This section determines the biaxial strain in its plane at which NbSe2 (single layer) has a minimum optical phonon frequency of 126.0 cm⁻¹, to within 0.5 cm⁻¹, using PBEsol calculations in SIESTA. I could run the calculations only at the following settings: -2.4, -1.2, 0, +1.2 and +2.4 %.

My first calculation was made at 0 % and gave 122.6 cm⁻¹. The value was too low. Since one run alone does not indicate the direction, a second run followed at +2.4 %, giving 117.8 cm⁻¹. From a straight line through the previous two runs, I estimated about -1.7 %. The nearest setting available was -1.2 %, where the value came out as 125.8 cm⁻¹. This falls within the tolerance, and the search was complete.